At which biaxial strain in the (111) plane does the density of SiGe7 (P-43m) reach 5.243 g/cm³, within 0.010 g/cm³? Calculations with LDA in CP2K 2026.2 are used to find out. No setting other than -1.6, -0.8, 0, +0.8 and +1.6 % is available for a run.

The first run, at 0 %, gives 5.178 g/cm³.

The current result is too low, and stretching a crystal usually lowers its density. This points to −1.6 % as the next setting. The run there gives 5.316 g/cm³.

The last two runs, joined by a straight line, meet the target near −0.75 %. Of the available settings, −0.8 % is closest. It gives 5.246 g/cm³.

This is within the tolerance, and the search ends.